Screening crystals that contain lanthanum for a given density of states near the Fermi level

Using PBE in CP2K, the density of states near the Fermi level is calculated for candidates from a set of 16 crystals that contain lanthanum, one after another, until one reaches 0.530 states/eV per atom within 0.020 states/eV per atom. All structures had first been relaxed using PBEsol, and these calculations start from the relaxed geometries. The table lists each candidate together with its mean atomic mass, which is already known.

| candidate | structure | mean atomic mass (u) |
|---|---|---|
| La2TiNiO6 | P4/mmm | 48.04 |
| LaMnAs | P4/nmm | 89.59 |
| LaCrAsS | P4/nmm | 74.47 |
| KLaHfNbO6 | F-43m | 54.54 |
| LaNi2As2 | P4/nmm | 81.23 |
| LaLuPCl | R3m | 95.08 |
| La3Pb7 | Cmmm | 186.71 |
| KLaSnBiO6 | F-43m | 60.17 |
| LaPd2Ge2 | I4/mmm | 99.40 |
| La2ScRuO6 | Fm-3m | 51.98 |
| La2VZnO6 | P4/mmm | 49.01 |
| La2Sc2SiGe | I4mm | 78.07 |
| LaPt5 | P6/mmm | 185.72 |
| La2BiSb | R-3m | 152.14 |
| La2Al2GaAs | Imm2 | 79.40 |
| LaGaRu | P4/nmm | 103.23 |

In earlier results for crystals that contain lanthanum, those with a higher mean atomic mass mostly had a higher density of states near the Fermi level. The search relies on this trend when choosing candidates.

The first candidate is La2ScRuO6, whose density of states near the Fermi level comes out as 0.323 states/eV per atom. Because the last result is too low, the search moves to a crystal with a higher mean atomic mass, namely LaNi2As2 (81.23 u). The result is 0.406 states/eV per atom. The value falls short of the target. The next choice is LaPd2Ge2, which has a higher mean atomic mass of 99.40 u, and the calculation gives 0.523 states/eV per atom. Since this result is within the tolerance of the target value, the search among the candidates is complete.